### Locating a target elastic constant C33 among crystals of four elements

An elastic constant C33 of 137 GPa, within 10 GPa, is sought among 16 crystals of four elements, calculating the candidates one by one with PET-MAD-S 1.6 in UPET. The table below lists the mean nearest-neighbour distance of every candidate, taken from earlier calculations.

| candidate | structure | mean nearest-neighbour distance (Å) |
|---|---|---|
| GaIn6Te6Se | R3m | 3.043 |
| CsGeI2Br | P4/mmm | 3.110 |
| LiIn3Sb2Te2 | P-4m2 | 2.795 |
| GaCuSeS | P-4 | 2.333 |
| Na2CuSbI6 | P4/m | 2.999 |
| MgHg5Se3S3 | P3m1 | 2.582 |
| Hg3PtTeSe3 | P4/mmm | 2.836 |
| Al2Ga2SbAs3 | P3m1 | 2.483 |
| GaIn6As5N2 | R3m | 2.398 |
| CoPtSeO | R3m | 2.063 |
| CdPbTeS | P3m1 | 2.775 |
| Sr2VGaO6 | P4/mmm | 2.035 |
| Ba2ZrHfS6 | P-3m1 | 2.723 |
| TaV2Si3C6 | P3m1 | 1.921 |
| V3ZnCu3Pd | P4mm | 2.585 |
| TaNbCu6Te8 | P-42m | 2.611 |

The choice is guided by earlier results for crystals of four elements, in which the elastic constant C33 is mostly lower where the mean nearest-neighbour distance is larger.

The calculation for TaV2Si3C6, taken first, yields 410 GPa. Since the result lies above the target, the next candidate should have a larger mean nearest-neighbour distance. The choice is TaNbCu6Te8 (2.611 Å), giving 64 GPa. A straight line through the two latest results suggests a mean nearest-neighbour distance near 2.465 Å. The remaining crystal closest to it is Al2Ga2SbAs3 (2.483 Å), with a result of 138 GPa. This is the crystal in question, and no further candidates need be examined.